### Selection from crystals that contain iron by volume per atom

Among 8 crystals that contain iron, one with a volume per atom of 20.45 Å³ within 0.20 Å³ is searched for. Each candidate is calculated in turn with PBEsol using Quantum ESPRESSO.

For each candidate, the known mean atomic mass is given in the following table.

| candidate | structure | mean atomic mass (u) |
|---|---|---|
| YFe2 | P6_3/mmc | 67 |
| Ta2FeCuO7 | C2 | 54 |
| FeNi3Pt4 | P-4m2 | 127 |
| Mn2FeNi3 | Pmmm | 57 |
| MnFe2Ni6Pt3 | Pmm2 | 92 |
| AlFe2Cu | Pmmm | 51 |
| In3Fe | P4_2/mnm | 100 |
| FeNiF4 | Cmmm | 32 |

The choice is guided by a trend seen in earlier results for crystals that contain iron: the mean atomic mass and the volume per atom mostly rise together. For YFe2, the first candidate, the volume per atom comes out as 15.21 Å³. Since the value is too low, In3Fe is calculated next for its higher mean atomic mass of 100 u. The result is 20.33 Å³. The search among the crystals ends here, since this one fulfils the condition.